In this example, runs with PBE in FLEUR MaX-R8.1 are made at different settings of biaxial strain in the (001) plane until the minimum direct gap of MgZnO2 (P4/mmm) lies within 0.020 eV of 3.032 eV. All calculations used structures previously relaxed with PBEsol. Calculations are available only at the following settings: -1.2, 0, +1.2 and +2.4 %.

At 0 %, the starting point, the result is 2.943 eV. The value is below the target. Since a single point gives no direction, a second run follows at +2.4 %. It gives 2.697 eV.

The last two results, joined by a straight line, meet the target at about −0.9 %. At −1.2 %, the available setting closest to this, the result is 3.032 eV. This meets the target of 3.032 eV within the tolerance. The search is complete.